### Target uniaxial stress for Ag3Sn (Pmmn): search over the strain along [010] under uniaxial stress

The aim is to find the strain along [010] under uniaxial stress at which Ag3Sn (Pmmn) has a uniaxial stress of -1.224 GPa, to within 0.100 GPa. Calculations use r2SCAN+SOC in the unnamed code. Only the settings -1.5, -0.75, +0.75 and +1.5 % can be used.

We start at -0.75 %. The result is -0.598 GPa. The current result is too high. It is known that more stretching needs more tensile stress. This points to -1.5 %, which gives -1.277 GPa. This is within the tolerance, so the search ends.